Among 11 crystals that contain scandium, we seek one whose effective electron mass is 0.290 mₑ, to within 0.030 mₑ. Each candidate is calculated in turn with rSCAN, using VASP 6.6.1. The geometries were not optimized anew: they had been relaxed beforehand with PBE.

The minimum direct gap of each candidate is known from earlier calculations and is listed in the following table.

```
candidate   structure  minimum direct gap (eV)
Sc2GaInO6       P-6m2                      2.9
ScBiO3           P3m1                      1.7
ScAl3O6            Pm                      3.7
ScInN2          P-3m1                      1.6
Sc4AlN5        I4/mmm                      0.5
ScBN2             R3m                      3.0
LaScO3           P3m1                      4.1
Sc3Al2InN6       P4mm                      0.9
YSc2In2N5         R3m                      1.6
ScAlO3           P3m1                      3.9
Sc2AlGaO6          Cm                      3.3
```

Since earlier results for crystals that contain scandium show that a larger minimum direct gap mostly accompanies a larger effective electron mass, we let the minimum direct gap guide the choice.

The first calculation, for YSc2In2N5, yields an effective electron mass of 0.416 mₑ.

This is too high, so a crystal with a smaller minimum direct gap is taken next: Sc3Al2InN6, with a minimum direct gap of 0.9 eV. It gives 0.294 mₑ.

This crystal is therefore the one sought, and the search ends here.